The question is which biaxial strain in the (110) plane gives SiO2 (I-42d) a volume per atom of 16.22 Å³, within 0.06 Å³. It was answered by calculations with r2SCAN in the unnamed code. Calculations are available only at the following settings: 0, +1.5, +3 and +4.5 %.

At +3 %, the starting point, the result is 15.76 Å³.

The value so far is too low. Since stretching a crystal usually gives it more volume, the next setting to try is +4.5 %, which gives 16.19 Å³. That meets the target within the tolerance, which ends the search after two runs.